Here we search for the biaxial strain in the (001) plane that brings the volume per atom of WMo (P2/m) to 16.1 Å³ within 0.1 Å³, using PBEsol in VASP. We can only run the calculation at the following settings: 0, +1, +2 and +3 %.

We start at +2 % and obtain 15.9 Å³. The current value is too low, and since stretching a crystal usually gives it more volume, we choose +3 % for the next run. It yields 16.1 Å³. With this, we are within the tolerance of the target, and no further runs are needed.